The aim is to find which of 10 crystals that contain bromine has a minimum direct gap of 4.60 eV, within 0.20 eV. The minimum direct gap is calculated for one candidate at a time with PBEsol+D3(BJ) in GPAW 26.7.0. The calculations use geometries relaxed earlier with r2SCAN+D3(BJ). For each candidate, the mean atomic mass is available in advance:

| candidate | mean atomic mass (u) |
|---|---|
| TeBr4 (I4_1/amd) | 89.44 |
| SiBr4 (P2_1/c) | 69.54 |
| BiBr3 (C2/m) | 112.17 |
| BiBr (C2/m) | 144.44 |
| SrPbBr4 (P4/nmm) | 102.41 |
| AuBr (P4_2/ncm) | 138.44 |
| GaCuBr4 (P2/m) | 75.48 |
| BeBr2 (Ibam) | 56.27 |
| TeBr2 (rutile) | 95.80 |
| HBr (Cmc2_1) | 40.46 |

The candidates are crystals that contain bromine. For such crystals that contain bromine, earlier results link a higher mean atomic mass with a smaller minimum direct gap in most cases. The choice relies on this link.

BiBr3 is calculated first and gives 2.61 eV. Since the value is below the target, a crystal with a lower mean atomic mass is chosen next. This is GaCuBr4 (75.48 u), which gives 0.34 eV. The value for GaCuBr4 went the wrong way, which shows that mean atomic mass does not fully determine the result. The search continues. To bring the value up, HBr is calculated next, with a lower mean atomic mass of 40.46 u. It yields 4.71 eV. The value falls inside the tolerance. This is the crystal the search was for.